The lattice parameter a of crystals of space group Pmmm that contain nitrogen and the search for a match

This search runs through 8 crystals of space group Pmmm that contain nitrogen, one calculation at a time, until one has a lattice parameter a of 3.1494 Å, within 0.0100 Å. All calculations use MACE-MPA-0 in MACE.

The mean atomic mass needs no new calculation, since it is known for every candidate. Here it is.

```
candidate  mean atomic mass (u)
Y2InN3                       56
TiNbMo2N4                    49
Ti4CN3                       31
Zr4CN3                       52
Nb2CN                        53
TiCrCN                       31
Nb3CN2                       53
ZrHf3N4                      85
```

In earlier results for crystals of space group Pmmm that contain nitrogen, the mean atomic mass and the lattice parameter a have mostly risen together, so that a higher mean atomic mass meant a larger lattice parameter a. The search follows this trend.

First in line is TiCrCN, with a result of 2.9698 Å. The result is below the target. Turning to a crystal with a higher mean atomic mass, we pick Y2InN3 (56 u) and get 3.4359 Å. The result is above the target. Turning to a crystal with a lower mean atomic mass, we pick TiNbMo2N4 (49 u) and get 2.9959 Å. A linear estimate from the two latest results suggests a mean atomic mass of roughly 51 u. Among those not yet tried, Zr4CN3 is nearest, with 52 u. Its result is 3.2868 Å. No crystal turns up at the end of this search. What the calculations have shown, combined with the rule used to pick candidates, is that the right mean atomic mass should fall between 49 u and 52 u. None of the candidates still untested has a value in that interval. Among the four runs carried out, Zr4CN3 came nearest, at 3.2868 Å.